Out of 11 crystals of four elements, we want the one with a formation energy of −0.4629 eV/atom, give or take 0.1000 eV/atom. Each candidate gets its own r2SCAN run in VASP 6.6.1.

First, the volume per atom of each candidate. These come from earlier calculations.

```
candidate           volume per atom (Å³)
Mg2AlGaAu4 (P-6m2)                17.938
Ti2Ru3MoSi3 (Amm2)                14.145
Ga4Te2SeS3 (Cm)                   26.760
Ca10ZnCdO12 (C2/m)                13.465
SrCaZr2O6 (Imm2)                  13.554
Cd2GeSnAs4 (P1)                   27.149
Al3InAsP3 (Cm)                    22.260
Hg4TeSeS2 (P3m1)                  29.318
Al3InSbP3 (Pmm2)                  23.773
LaPt2B2C (I4/mmm)                 13.513
ZnIn2SnO6 (P-6m2)                 12.753
```

Earlier results on crystals of four elements tell us something. Volumes per atom and formation energies mostly rise together there. A larger volume per atom points to a higher formation energy. That guides the search.

Let's begin with ZnIn2SnO6. We get −1.6416 eV/atom.

Below target. Next is Al3InAsP3, whose volume per atom is larger, at 22.260 Å³. We get −0.6198 eV/atom.

From the last two points, a straight line gives a volume per atom of roughly 23.720 Å³. Al3InSbP3 is closest among the rest, at 23.773 Å³. We get −0.4815 eV/atom.

That matches −0.4629 eV/atom. This is the one. It took three runs.